The question is at which pressure the density of Sr2TiSnO6 (Fm-3m) reaches 5.96 g/cm³, within 0.03 g/cm³. Calculations with PBE in GPAW 26.7.0 provide the answer. Calculations are available only at 0, 5, 10 and 15 GPa, so the search is confined to these settings.

Starting at 0 GPa, the calculation gives 5.59 g/cm³. It is known that pressure raises the density. As the result so far was too low, the search continued with 10 GPa, yielding 5.91 g/cm³. The last step went in the right direction but not far enough, so the next calculation is made further on, at 15 GPa. It gives 6.05 g/cm³. The search thus closes without a match. The results at 10 GPa and 15 GPa lie on either side of the target of 5.96 g/cm³, with 10 GPa the nearer at 5.91 g/cm³, but neither is within the tolerance. Joining the two results by a straight line puts the target at approximately 11.8 GPa.